Calculations with PBEsol in GPAW are used to determine the biaxial strain in the (0001) plane at which In6WO12 (R-3) attains a band gap of 1.97 eV, to within 0.02 eV. The calculations, however, can be carried out only at the settings 0, +1.5, +3 and +4.5 %, and the answer must therefore be sought among these values.

Starting at 0 %, one obtains 2.08 eV. The search began at an end of the available settings, where the result proved too high. With every remaining option on the opposite side, the natural next step was +1.5 %, and it produced 1.97 eV. With this value inside the tolerance, the search comes to an end.